Here the task was to find, among 12 films with (001) faces, a crystal with an ionisation energy of 6.09 eV (tolerance 0.10 eV). We worked through them one by one with LDA calculations in GPAW 26.7.0. The structures we used had already been relaxed with r2SCAN, a different method from the one used here. The table below gave the band gap for every candidate, taken from earlier calculations.

```
candidate      crystal structure    film  band gap (eV)
Pb2TeSe(001)                C2/m   7.3 Å          0.277
HfO2(001)               P4_2/mnm   9.6 Å          3.873
BaWO4(001)                I4_1/a  12.5 Å          4.305
Ta2O5(001)                  C2/c   5.4 Å          2.597
PbSe(001)              rock salt  12.5 Å          0.991
Pb3TeSe2(001)               Immm  19.8 Å          0.199
HfSnO4(001)               P2_1/c   5.3 Å          2.330
MgC2(001)                 I4/mmm  16.9 Å          1.868
PbS(001)               rock salt  14.8 Å          0.702
MgHf2O5(001)                Cmcm  10.4 Å          3.577
AgCl(001)              rock salt   5.5 Å          1.139
MgGeO2(001)                 Pnma   5.0 Å          2.904
```

Earlier results for films with (001) faces showed that those with a larger band gap mostly had a higher ionisation energy. We used that to guide the choice.

Our first calculation was for Ta2O5(001) and gave an ionisation energy of 7.82 eV. It was too high, so we went for a crystal with a smaller band gap. That was PbS(001), at 0.702 eV, and it came out at 4.60 eV. Joining the last two results with a straight line, we put the target at a band gap of roughly 1.579 eV. We took MgC2(001), the closest one left at 1.868 eV, and got 6.96 eV. Going by a straight line through the two latest results, we wanted a band gap near 1.438 eV. That pointed to AgCl(001), with 1.139 eV, which gave 6.06 eV. That result met the target, and we were done after four runs.